This section describes how I searched for the pressure at which the density of SrSc2SnO6 (R32) equals 5.08 g/cm³ within 0.02 g/cm³, with calculations at the PBE level in SIESTA. Only 0, 4, 8 and 12 GPa can be used as settings.

Starting at 0 GPa, I obtain 4.91 g/cm³.

At this point the result was too low. It is known that pressure raises the density, so the next run used 4 GPa and gave 5.07 g/cm³. This is within the tolerance of the target, so I stopped the search here.